Setting the share of P replaced by As to reach a target density in AlP (zinc blende)

We sought the share of P replaced by As at which the density of AlP (zinc blende) reaches 2.758 g/cm³, within 0.070 g/cm³. The density was calculated with PBE+D3(BJ) in CP2K. Only 0, 25, 50, 75 and 100 % are available as settings for the runs.

We started at 0 %. This gives 2.374 g/cm³.

An extreme setting was tried first. It gave a value that was too low, which left settings on one side only. The second run, with 25 %, gave 2.740 g/cm³.

This is within the tolerance, and the search ends.